Finding the number of layers that gives WSe2 (P6_3/mmc) its desired minimum direct gap

Calculations with rev-vdW-DF2, performed in VASP, are used to locate the number of layers at which WSe2 (P6_3/mmc) has a minimum direct gap of 1.550 eV, within 0.004 eV. Calculations are available only at the following settings: 1, 2, 3 and 5 layers.

The search begins at 1 layer, where the result is 1.620 eV. Since the first run already used an extreme setting and its result came out too high, there was no choice about the direction of the next step. That step was 3 layers, with a result of 1.552 eV. The result falls within the tolerance, which concludes the search.